We want the thickness of a film with (001) faces at which KCl (rock salt) has an electron affinity of 1.18 eV, within 0.01 eV. To find it, runs are made with PBE in GPAW. Before these calculations, the structures were relaxed with PBEsol. Calculations can be run only at the following settings: 6.2, 9.4, 12.5 and 15.6 Å.

Starting at 9.4 Å, we obtain 1.22 eV. This is above the target. With only one result, the direction is not yet known, so a second run at 12.5 Å is needed. It yields 1.20 eV. We are closer but not yet there. A run further on, at 15.6 Å, yields 1.18 eV. The result falls within the tolerance, so no further runs are needed. In all, three runs were made.

Taken together, the runs form the table below, arranged in the order in which they were made.

| thickness (Å) | electron affinity (eV) |
|---|---|
| 9.4 | 1.22 |
| 12.5 | 1.20 |
| 15.6 | 1.18 |